One candidate at a time, calculations with r2SCAN+D3(BJ)-ATM in the unnamed plane-wave code determine the minimum direct gap until one of 9 films with (11-20) faces gives 1.599 eV within 0.100 eV.

Earlier calculations provide the mean nearest-neighbour distance of every candidate. The table shows these values.

| candidate | crystal structure | film | mean nearest-neighbour distance (Å) |
|---|---|---|---|
| ZnAlPS(11-20) | R3m | 13.4 Å | 2.30 |
| BP(11-20) | R-3m | 9.7 Å | 1.82 |
| CsCd4P3(11-20) | R-3m | 6.5 Å | 2.69 |
| Ca2NCl(11-20) | R-3m | 7.2 Å | 2.40 |
| KBrO3(11-20) | R3m | 17.8 Å | 1.89 |
| In4AsP3(11-20) | P3m1 | 10.5 Å | 2.54 |
| Li2TaNbO6(11-20) | R-3 | 7.7 Å | 1.91 |
| Ga2SbAs(11-20) | P3m1 | 6.3 Å | 2.48 |
| LaAlO3(11-20) | R-3c | 10.7 Å | 1.97 |

Among films with (11-20) faces, a larger mean nearest-neighbour distance mostly goes with a smaller minimum direct gap, according to earlier results. The search uses this to choose candidates. CsCd4P3(11-20) comes first and gives 0.441 eV. The value is too low, so Ca2NCl(11-20), with a smaller mean nearest-neighbour distance of 2.40 Å, comes next and gives 1.570 eV. With this match, the search concludes after two runs.